GaInN2 (P3m1): adjusting biaxial strain in the (0001) plane to reach a given density

At what biaxial strain in the (0001) plane does GaInN2 (P3m1) have a density of 6.92 g/cm³, to within 0.01 g/cm³? I find out with calculations in UPET, using PET-MAD-S 1.6+D3(BJ). The available settings are limited to -3, -2, -1 and 0 %. No other settings can be run.

A first calculation at 0 % yields 6.63 g/cm³. I next try -1 %, because the current value is too low and stretching a crystal usually lowers its density. The run gives 6.72 g/cm³.

The linear estimate through the last two points is -3.2 %. Taking the nearest available setting, -3 %, I obtain 6.92 g/cm³. This meets the target of 6.92 g/cm³ within the tolerance, so no further run is needed.